Here we search for the shear strain between [001] and [110] that gives Mg2SiO4 (spinel) a maximum zone-centre phonon frequency without LO shift of 771.9 cm⁻¹, with a tolerance of 0.6 cm⁻¹, by running MACE-MPA-0 calculations in MACE. Runs are available at 0, +1.8, +3.6 and +5.4 % and at no other settings.

A first calculation at 0 % yields 770.0 cm⁻¹.

The value from the first run, made at the end of the range, is too low. The remaining settings all lie on one side, so +1.8 % comes next. It yields 772.3 cm⁻¹.

That result is close enough to 771.9 cm⁻¹, and we can stop.

An interpolation between the runs puts the exact target of 771.9 cm⁻¹ at about +1.49 %.